Crystals of space group Pm-3m: search for a crystal with the required maximum zone-centre phonon frequency without LO shift

The task was to find which of 14 crystals of space group Pm-3m has a maximum zone-centre phonon frequency without LO shift of 1121.43 cm⁻¹, within 40.00 cm⁻¹. The maximum zone-centre phonon frequency without LO shift was calculated for one candidate at a time with PBE in VASP 6.6.1.

Earlier calculations had given the following values of bulk modulus for the candidates.

\begin{tabular}{lr}
\hline
candidate & bulk modulus (GPa) \\
\hline
SnPb3O & 52.9 \\
Ni3HgC & 189.2 \\
Ca3GeO & 57.9 \\
YTi3N4 & 229.9 \\
BaCd3Te4 & 35.0 \\
LiNi3C & 162.0 \\
HgPd3C & 165.4 \\
Ca3SbN & 57.6 \\
BaB6 & 144.8 \\
Mg4Se3S & 64.1 \\
Ba3CdF8 & 61.8 \\
K8SeS3 & 17.7 \\
LaB6 & 174.5 \\
Na4I3Cl & 17.0 \\
\hline
\end{tabular}

Earlier results for crystals of space group Pm-3m showed that those with a higher bulk modulus mostly had a higher maximum zone-centre phonon frequency without LO shift. This trend was used to choose the next candidate.

A first calculation for LaB6 returned 1256.85 cm⁻¹.

To bring the value down, a lower bulk modulus was needed. BaB6, at 144.8 GPa, was calculated and returned 1109.61 cm⁻¹.

This crystal fulfilled the target, 1121.43 cm⁻¹, and the search ended after two runs.